We searched for the biaxial strain in the (001) plane that gave NiPdSi2 (P2_1/m) a volume per atom of 13.912 Å³, within 0.020 Å³. The calculations used PET-OMat-S in UPET. We could run the calculations at -1.5, -0.75, 0, +0.75 and +1.5 % and at no other settings.

A first run at −0.75 % came out at 13.529 Å³. Stretching a crystal usually gives it more volume. The value so far was too low, so this fixed the side to search. We ran +0.75 % and obtained 13.775 Å³.

A straight line through the last two runs reached the target at about +1.59 %. The nearest available setting was +1.5 %. It gave 13.904 Å³. The result was close enough to the target of 13.912 Å³. The search ended after three runs.